We look for the biaxial strain in the (010) plane that brings the volume per atom of SrGa2In2 (Imm2) to 25.693 Å³, to within 0.030 Å³, with PBE calculations run in VASP. Calculations are limited to the settings -2.4, -1.6, -0.8 and 0 %.

We start at 0 % and obtain 26.137 Å³. The value so far is too high. Since stretching a crystal usually gives it more volume, the next setting is −1.6 %, which gives 25.679 Å³. The result is close enough to 25.693 Å³, and the search ends here. Exactly 25.693 Å³ would require about −1.551 %, by interpolation between the runs.